At what pressure does the mean nearest-neighbour distance of Li (bcc) reach 2.95 Å, to within 0.01 Å? Calculations with PET-MAD-S 1.6 in UPET 0.3.1 answer the question. The calculations can only be run at a fixed set of settings, however: 0, 0.5, 1 and 2 GPa.

The first run, at 0.5 GPa, gives 2.99 Å. Because pressure usually brings the atoms closer together, a value that is too high points towards 2 GPa. Running that setting yields 2.90 Å.

If the last two results are joined by a straight line, the target lies at about 1.17 GPa. The nearest setting available, 1 GPa, gives 2.96 Å. This falls within the tolerance of the target, and the search ends after three runs.